Which thickness of a film with (100) faces brings the surface energy of TaWSi2Ge2 (C2/m) to 1.707 J/m² within 0.004 J/m²? PBE runs in CP2K decide it. Settings other than 4.1, 8.2, 12.3 and 16.4 Å cannot be run.

Run 1, at 16.4 Å, gives 1.720 J/m². Since the first run already sat at an end of the range and came out too high, the search can only move the other way. 8.2 Å gives 1.682 J/m².

Target between 8.2 Å and 16.4 Å, so a run at 12.3 Å: 1.710 J/m². The target of 1.707 J/m² is met within tolerance, so the search stops here.